## Which biaxial strain in the (001) plane gives FeNi (P4/mmm) the density I want

Goal: a density of 8.785 g/cm³ for FeNi (P4/mmm), within 0.009 g/cm³, by adjusting the biaxial strain in the (001) plane. Calculations: PBEsol, VASP 6.6.1. The only settings available for runs are -1, -0.5, 0, +0.5 and +1 %.

First run: 0 %, result 8.836 g/cm³.
The result so far is too high. Since stretching a crystal usually lowers its density, I moved to +0.5 %, which gives 8.791 g/cm³.
That meets the target: +0.5 %, with 8.791 g/cm³, after two runs.